Which of 13 crystals of space group Fmmm that contain silicon has a mean nearest-neighbour distance of 2.565 Å, within 0.040 Å? The mean nearest-neighbour distance is calculated for one candidate at a time. The calculations use MACE-MPA-0 in MACE 0.3.16. The mean atomic mass is already available for all candidates. The table gives it.

```
candidate      mean atomic mass (u)
HfSiGe2Sn4O16                 45.11
SiGeO4                        27.45
W2MoSi6                       70.24
HfTaSi                       129.17
W3Mo2Si10                     68.28
TiTaZnSi                      80.57
ZrSiO4                        30.55
SnSiO4                        35.13
FeSiGe                        52.19
HfSiO4                        45.10
VMo2Si6                       45.71
Ti4Si3Ge                      43.54
ZrSi4GeSn2O16                 32.07
```

Among crystals of space group Fmmm that contain silicon, a higher mean atomic mass mostly goes with a larger mean nearest-neighbour distance. Earlier results show this. We use it to pick the next candidate. TiTaZnSi is calculated first. The result is 2.745 Å. The value is too high. The next crystal, W2MoSi6, has a lower mean atomic mass: 70.24 u. It gives 2.610 Å. Draw a straight line through the last two results. It reaches the target near a mean atomic mass of 66.80 u. The closest remaining candidate is W3Mo2Si10, with 68.28 u. Its result is 2.608 Å. The result is above the target. A crystal with a lower mean atomic mass is needed. VMo2Si6 has a mean atomic mass of 45.71 u, and it gives 2.586 Å. The value lies within the tolerance. The crystal we wanted has been found.